A search of crystals of four elements for a specified effective hole mass

We sought, among 15 crystals of four elements, a crystal with an effective hole mass of 1.19 mₑ to within 0.05 mₑ. Candidates were calculated one after another with PBEsol using VASP 6.6.1.

The following table gives the minimum direct gap of the candidates, taken from earlier calculations.

\begin{tabular}{lrr}
\hline
candidate & structure & minimum direct gap (eV) \\
\hline
MgZnCd2S4 & Pm & 1.64 \\
Sr3ZrTi2O9 & P4/mmm & 2.02 \\
Li3VTe3S & R3m & 1.22 \\
HfSiN2O & Cm & 3.10 \\
Cd4TeSe2S & Pmm2 & 0.41 \\
Zn2AlAgTe4 & I-42m & 1.06 \\
LaZrNO2 & I2\_12\_12\_1 & 2.41 \\
LaLuAl2O6 & Fm-3m & 3.19 \\
KScHf2O6 & I-42m & 3.26 \\
NaZnBO3 & C2/c & 2.97 \\
Mg2CdHg3O6 & C2/m & 1.58 \\
Mg3HgTe2S2 & P3m1 & 0.50 \\
MgZn7Se2S6 & P3m1 & 1.52 \\
NaBiSeS & I4\_1md & 0.78 \\
CsTiTlBr6 & P3m1 & 1.49 \\
\hline
\end{tabular}

For crystals of four elements, earlier results indicate that the effective hole mass is mostly larger where the minimum direct gap is larger. The search made use of this relation.

The calculation for Mg3HgTe2S2, taken first, gives 0.23 mₑ. The value lies below the target. The next candidate, LaZrNO2, has a larger minimum direct gap of 2.41 eV and gives 1.18 mₑ. This crystal thus satisfies the target of 1.19 mₑ within the tolerance and is the one sought.